### Selection among crystals of three elements by bulk modulus

The target is a bulk modulus of 316.7 GPa, within 7.0 GPa. The candidates are 13 crystals of three elements. One candidate at a time is calculated with PET-OMat-S in UPET 0.3.1. The volume per atom of every candidate is known from earlier calculations. It is listed below.

| candidate | volume per atom (Å³) |
|---|---|
| Al5PtRh4 (P4/m) | 13.765 |
| Li2CuP (Cmcm) | 14.716 |
| HfNbAl6 (C2/m) | 16.631 |
| MnFe2Co (P4/mmm) | 11.295 |
| CoNi2Sn6 (Immm) | 20.317 |
| GdNi2Si3 (P6/mmm) | 14.324 |
| Si3Ge5Sn2 (R3m) | 24.984 |
| TiCo6W (P-6m2) | 11.492 |
| TiTaSi (P3_212) | 16.038 |
| TaNb4N5 (Amm2) | 11.081 |
| Mg6Te5Se (P31m) | 33.137 |
| Mn3Ru3Sn2 (P4mm) | 15.224 |
| Mn2SiGe (P2_1) | 12.548 |

The choice of candidate follows a rule for crystals of three elements. In earlier results, a larger volume per atom mostly came with a lower bulk modulus.

The first candidate is CoNi2Sn6. Its bulk modulus comes out as 80.1 GPa. The target is higher. Hence TaNb4N5 is tried, whose volume per atom is smaller at 11.081 Å³. Its value is 321.3 GPa. With this result the search is complete after two runs. This crystal is the answer.